# Picking from crystals of four elements the crystal closest to a target effective hole mass

Which of these 11 crystals of four elements has an effective hole mass of 0.410 mₑ, within 0.030 mₑ? We find out by calculating one candidate after another with LDA in GPAW. Known band gaps of the candidates, from earlier calculations:

| candidate | structure | band gap (eV) |
|---|---|---|
| Na2TeH2O | Pm | 1.181 |
| Na3LuY2S6 | C2/m | 1.971 |
| GaBAsP | R3m | 0.495 |
| LuAlGa2S6 | R3 | 0.984 |
| BeCd2Te2S | I-4m2 | 0.940 |
| ZrTiPb2O6 | P4/mmm | 1.575 |
| Rb2AlInSe4 | I-42m | 2.117 |
| LaTaSn2O6 | Fm-3m | 1.155 |
| Ga2Sb2As3P | Pm | 0.606 |
| Zr2HfTiO8 | Pmm2 | 2.734 |
| BiAsTeSe2 | R3m | 0.297 |

The choice is guided by earlier results for crystals of four elements, in which a larger band gap mostly meant a larger effective hole mass.

1. First candidate: Rb2AlInSe4. Its effective hole mass comes out at 0.553 mₑ.
2. Too high, so we go to a smaller band gap: Na3LuY2S6 (1.971 eV), which gives 0.503 mₑ.
3. The result is above the target, so we move to a smaller band gap. ZrTiPb2O6 has 1.575 eV and gives 0.414 mₑ.

That fits, so the search stops with this crystal after three runs.